# A crystal with a chosen band gap from among crystals of three elements

Among 12 crystals of three elements, we look for a band gap of 2.8 eV, allowing 0.1 eV. Candidates are calculated one after another with LDA in SIESTA. We used structures previously relaxed at the PBEsol level. The candidates and their known mean atomic mass are as follows.

```
candidate         mean atomic mass (u)
Si4SnC5 (I-4m2)                   29.1
CdCO3 (R-3c)                      34.5
Hf3Ti3C4 (P3m1)                   72.7
NaAgCl2 (P-3m1)                   50.4
Na2PS3 (C2/m)                     28.9
Pd2SiGe (Pmc2_1)                  78.4
FeNi2Pt (Cmmm)                    92.1
Fe3CoPd3 (Cm)                     78.0
MgAl2C2 (P-3m1)                   20.5
SiGeO4 (P2_1/c)                   27.5
Cu4Cl2O (I4/mmm)                  48.7
Y2InN3 (C2/c)                     55.8
```

Since earlier results for crystals of three elements mostly pair a higher mean atomic mass with a smaller band gap, we choose candidates accordingly.

We start with NaAgCl2, which gives 1.6 eV.

Since the value falls short, we try SiGeO4, whose mean atomic mass is lower at 27.5 u. It gives 2.8 eV.

With this result the crystal meets the target of 2.8 eV, and we stop after two runs.